The task was to find a crystal with an elastic constant C11 of 139.9 GPa, within 9.0 GPa, among 11 crystals of four elements. Calculations used MACE-MPA-0 in MACE 0.3.16, one crystal after another. Each candidate had a mean nearest-neighbour distance from previous calculations. These values are listed below.

| candidate | mean nearest-neighbour distance (Å) |
|---|---|
| In2NiCu2Au (P3m1) | 2.679 |
| SmTiSO2 (P4/mmm) | 2.211 |
| CaZnCd2O4 (P3m1) | 2.145 |
| Al5CuWMo (P4/mmm) | 2.632 |
| HfAl2PbO6 (P4/mmm) | 2.003 |
| BaFe2BiP (I4mm) | 2.507 |
| Ca3In3CdPb (R-3m) | 3.357 |
| In5As2P2N (R3m) | 2.479 |
| InCuAgPd3 (P3m1) | 2.709 |
| MgCd2CoO4 (P3m1) | 2.046 |
| RbScPBr (R3m) | 2.890 |

The choice followed earlier results for crystals of four elements. In these, the elastic constant C11 was mostly lower where the mean nearest-neighbour distance was larger. A first calculation on CaZnCd2O4 gave an elastic constant C11 of 122.4 GPa. The value fell short, so we moved to a smaller mean nearest-neighbour distance. MgCd2CoO4, at 2.046 Å, gave 136.9 GPa. The crystal matched the target. We stopped here.